### Matching the volume per atom of CaLiCu4 (Cmmm) to a target value through the biaxial strain in the (100) plane

At which biaxial strain in the (100) plane does the volume per atom of CaLiCu4 (Cmmm) come to 16.301 Å³, within 0.020 Å³? This is determined with PBE in GPAW. Calculations are available for 0, +0.5, +1 and +1.5 % only.

Starting at 0 %, a value of 16.202 Å³ is obtained.

So far the value is too low. +1 % is tried next, since stretching a crystal usually gives it more volume. It gives 16.408 Å³.

Linear estimation from the last two results gives about +0.48 %. At +0.5 %, the nearest setting available, 16.305 Å³ is obtained.

With this, the tolerance is satisfied. In total, three runs were made.